Selection from crystals of space group Cmmm that contain oxygen by maximum zone-centre phonon frequency without LO shift

Using the unnamed code with r2SCAN, the maximum zone-centre phonon frequency without LO shift was computed candidate by candidate to find which of 8 crystals of space group Cmmm that contain oxygen comes to 826 cm⁻¹ within 3 cm⁻¹. Each candidate's bulk modulus has been obtained in earlier calculations. The values are summarised in the following table.

```
candidate  bulk modulus (GPa)
Zr2TiSiO8                 240
MgZnO2                    126
TiSiO4                    269
HfSi2SnO8                 262
ZrGeO4                    230
TiGeO4                    241
HfGeO4                    238
TiSi2SnO8                 264
```

Since, for crystals of space group Cmmm that contain oxygen, a higher bulk modulus has mostly been found together with a higher maximum zone-centre phonon frequency without LO shift, this trend served as a guide for the choice.

Calculation starts with HfSi2SnO8, which gives 872 cm⁻¹.

The value lies above the target. The search therefore moves to HfGeO4, whose bulk modulus of 238 GPa is lower, and obtains 820 cm⁻¹.

A linear estimate from the last two results places the target near a bulk modulus of 241 GPa, so TiGeO4, at 241 GPa the closest among those left, is calculated next. It yields 826 cm⁻¹.

This matches 826 cm⁻¹ within the tolerance, and the search ends with this crystal.